Screening crystals of space group R3m for minimum direct gap

Calculations with r2SCAN in the unnamed code, done one candidate at a time, are used to find which of 16 crystals of space group R3m has a minimum direct gap of 2.6 eV within 0.1 eV.

Each candidate's volume per atom, taken from earlier calculations, is shown in the following table.

\begin{tabular}{lr}
\hline
candidate & volume per atom (Å³) \\
\hline
In7As6P & 28.095 \\
Al4CdAs4Se & 23.846 \\
Ge2SiN4 & 9.337 \\
Zn5Te2S3 & 23.026 \\
Zn3BeSeS3 & 18.920 \\
TiZnCS & 16.530 \\
Ga2In5P7 & 24.180 \\
MgZnSe2 & 24.483 \\
MgZn2Cd2Te5 & 32.252 \\
Ga3B2As5 & 19.047 \\
AlInP2 & 23.058 \\
ScZnTlO4 & 13.162 \\
HgZnTe2 & 31.910 \\
MgZn3O4 & 11.802 \\
Mg2Zn3Te3Se2 & 27.817 \\
Sc2O3 & 12.247 \\
\hline
\end{tabular}

Within crystals of space group R3m, earlier results link a larger volume per atom to a smaller minimum direct gap in most cases, which guides the choice of candidates.

For Ga3B2As5, the first candidate, the calculation gives 0.3 eV. Since the result falls short of the target, MgZn3O4 follows, its volume per atom being smaller at 11.802 Å³. The result is 1.6 eV. With the result too low, Ge2SiN4 is chosen for its smaller volume per atom of 9.337 Å³. It returns 2.5 eV. This crystal matches the target of 2.6 eV and is the one that was looked for. The search ends after three runs.